Using Quantum ESPRESSO at the PBE level, we search for the share of Be replaced by Zn at which BeO (wurtzite) attains a band gap of 0.9 eV, to within 0.2 eV. The settings considered here are limited to 0, 16.7, 50, 83.3 and 100 %.

A first run is performed at 16.7 % and gives 5.0 eV. The value is too high. Since one run alone does not show which way to proceed, a further run is made at 50 %, which yields 2.7 eV. From a linear estimate through the last two points, the target should lie at roughly 76 %. At 83.3 %, the closest available setting, we obtain 1.3 eV. The last two runs, joined by a straight line, indicate a setting of about 93 %. The nearest available choice is 100 %, returning 0.8 eV. The target is reproduced within the tolerance, and the search terminates at this point.